Finding a crystal with a set formation energy among crystals that contain niobium

Search over 8 crystals that contain niobium for a formation energy of -1.563 eV/atom, to within 0.030 eV/atom. Calculations: PET-OMAD-S in UPET, one crystal at a time. Candidates with their known mean atomic mass:

```
candidate             mean atomic mass (u)
NbW (Cmmm)                           138.4
TiNb2B6 (R-3m)                        33.2
Ta2Nb2TeC2S (Pmn2_1)                  91.4
Ti2Ta2NbSi5 (R3m)                     69.1
TaNbP2 (C2)                           84.0
TiTa2NbC4 (R3m)                       68.8
TiNbGe2 (Cmmm)                        71.5
ZrNb2N3 (P-62m)                       53.2
```

Guide for the search: among crystals that contain niobium, the mean atomic mass and the formation energy have mostly risen together in earlier results, a higher mean atomic mass going with a higher formation energy.

1. First candidate: TiNbGe2, formation energy -0.420 eV/atom.
2. Result above target. Next candidate ZrNb2N3, whose mean atomic mass of 53.2 u is lower. It gives -1.543 eV/atom.

This crystal meets the target of -1.563 eV/atom. Search ended after two runs.